Using VASP at the PBE+D3(BJ) level, I search 8 crystals that contain niobium for a formation energy of -1.008 eV/atom, with a tolerance of 0.030 eV/atom, calculating one candidate at a time.

From earlier calculations, I have the following values of mean nearest-neighbour distance for the candidates.

```
candidate         mean nearest-neighbour distance (Å)
TiNbS4 (P3m1)                                  2.4368
NbBiSe4 (Pmn2_1)                               2.6127
NbPBr (P3m1)                                   2.5431
TaNb2Se6 (C2/m)                                2.5736
NbPI (P3m1)                                    2.6061
NbSeS (P6_3mc)                                 2.5069
ScNbSe2S2 (C2/m)                               2.5190
NbMoS4 (P-3m1)                                 2.4313
```

In earlier results for crystals that contain niobium, candidates with a larger mean nearest-neighbour distance mostly showed a higher formation energy. I choose the next candidate accordingly. I start with NbBiSe4, whose formation energy comes out as -0.481 eV/atom. Since the value is too high, the next candidate should have a smaller mean nearest-neighbour distance. I take NbSeS (2.5069 Å), which yields -1.005 eV/atom. This crystal is the one sought, as its value is close enough to -1.008 eV/atom to meet the tolerance.